Pressure required for a target density in ScInN2 (P4/mmm)

For ScInN2 (P4/mmm), the pressure giving a density of 6.856 g/cm³, within 0.020 g/cm³, was sought. The runs used LDA in GPAW. Runs were available for 0, 3, 6 and 12 GPa, and only for these.

A first run was made at 0 GPa. It gave 6.750 g/cm³. The result up to this point was too low, and pressure raises the density. The search accordingly moved to 3 GPa, where the value was 6.844 g/cm³. Since this met the target within the tolerance, the search was complete after two runs.